The question is which pressure brings the lattice parameter c of Mg2ZnCdS4 (P4mm) to 10.37 Å, within 0.01 Å. Runs with PBEsol in VASP 6.6.1 are used to find it. Runs could be carried out at 0, 1.5, 3 and 4.5 GPa and at no other setting.

Starting at 0 GPa, the calculation returns 10.42 Å. It is known that pressure usually shortens the lattice parameters. With the current value too high, this fixes the side on which the next setting lies. The run at 1.5 GPa gave 10.36 Å. The result meets the target of 10.37 Å within the tolerance. No further run is needed, and the search ends after two runs.